## Matching a wanted electron affinity among films with (110) faces

The search covers 11 films with (110) faces. The goal is an electron affinity of 2.26 eV, within 0.10 eV. One by one, candidates get a PBEsol calculation in GPAW 26.7.0.

The band gap of every candidate is already known from earlier calculations. Here they are.

| candidate | crystal structure | film | band gap (eV) |
|---|---|---|---|
| SiO2(110) | – | 9 Å, O at the surface | 3.489 |
| Na2BrCl(110) | P4/mmm | 8.7 Å | 4.623 |
| Al2O3(110) | C2/m | 8.5 Å | 3.367 |
| AlN(110) | zinc blende | 15.5 Å | 2.751 |
| GaAlAs2(110) | I-42d | 6.0 Å | 0.194 |
| GaCuTe2(110) | – | 8 Å, Te at the surface | 0.836 |
| PbSnS2(110) | P4/mmm | 5.9 Å | 1.288 |
| GaInTl2Se4(110) | P2/m | 17.0 Å | 0.200 |
| Ti3Pb2O8(110) | C2/m | 16.0 Å | 1.910 |
| KHS(110) | P2_1/m | 9.5 Å | 3.201 |
| Ba2CaMoO6(110) | Fm-3m | 5.9 Å | 2.540 |

A rule of thumb guides the next pick. In earlier results for films with (110) faces, those with a larger band gap mostly have a smaller electron affinity. We start with PbSnS2(110). The result is 3.02 eV. To bring the value down, we need a larger band gap. Ba2CaMoO6(110) has 2.540 eV and gives 2.24 eV. The result is within the tolerance of the target value. This crystal is the answer.